Search of crystals of space group Immm that contain silicon for a crystal of given phonon-limited resistivity at 300 K

Which of 8 crystals of space group Immm that contain silicon has a phonon-limited resistivity at 300 K of 23.6 μΩ cm, within 0.2 μΩ cm? I calculate the phonon-limited resistivity at 300 K one candidate at a time with r2SCAN in the unnamed code. Earlier calculations give the Drude plasma energy of each candidate:

| candidate | Drude plasma energy (eV) |
|---|---|
| Nb2CuSi2 | 4.259 |
| Sc2AlSi2 | 4.324 |
| Zr2AlSi2 | 4.267 |
| Nb2NiSi2 | 2.672 |
| Hf2AlSi2 | 4.444 |
| Nb2PtSi2 | 3.515 |
| Nb2CoSi2 | 3.661 |
| Lu2AlSi2 | 4.535 |

Within crystals of space group Immm that contain silicon, earlier results link a higher Drude plasma energy to a lower phonon-limited resistivity at 300 K in most cases. I let this steer the search.

1. My first run is for Nb2NiSi2. The phonon-limited resistivity at 300 K is 25.4 μΩ cm.
2. The result is above the target. Next is Nb2PtSi2, whose Drude plasma energy is higher at 3.515 eV. It gives 26.6 μΩ cm.
3. Nb2PtSi2 moved the result further from the target, so the Drude plasma energy alone is not a reliable guide. To lower the result, we pick Zr2AlSi2, whose Drude plasma energy is higher at 4.267 eV. The calculation gives 22.6 μΩ cm.
4. The linear estimate from the last two runs is a Drude plasma energy near 4.079 eV. The closest remaining candidate is Nb2CuSi2, at 4.259 eV. It gives 23.6 μΩ cm.

This is the crystal I was looking for, so the search ends here.